The task is to find which of 12 sheets that contain selenium has an electron affinity of 4.896 eV, within 0.060 eV. We calculate the electron affinity one candidate at a time with rev-vdW-DF2 in Quantum ESPRESSO 7.5.

We already know the band gap of each candidate from earlier calculations, listed here.

| candidate | form | band gap (eV) |
|---|---|---|
| GeSnSe2 | 4 layers | 0.67 |
| WMoTe2Se2 | single layer | 1.27 |
| ZrSe2 | 4 layers | 0.28 |
| PtSnSe2S2 | 3 layers | 0.87 |
| Sb4Te3Se3 | single layer | 0.30 |
| GeSnTeSe | 4 layers | 0.62 |
| ZrHf4Se10 | single layer | 0.54 |
| W2SeS3 | 4 layers | 1.00 |
| Sc2Ge2Se5 | single layer | 0.98 |
| InSe | 2 layers | 1.37 |
| SnAsSe3 | 2 layers | 0.46 |
| ZrSn2Se6 | 2 layers | 0.18 |

Within sheets that contain selenium, a larger band gap mostly means a smaller electron affinity, as earlier results show. This trend steers the selection.

Starting with ZrSe2, we obtain 5.443 eV.

Above target. Next comes GeSnTeSe, with a larger band gap (0.62 eV), and the result is 4.211 eV.

Fitting a straight line to the last two points gives a band gap of roughly 0.43 eV. Of the remaining crystals, SnAsSe3 comes closest at 0.46 eV. It yields 4.900 eV.

That value meets the target, which identifies this crystal and ends the search.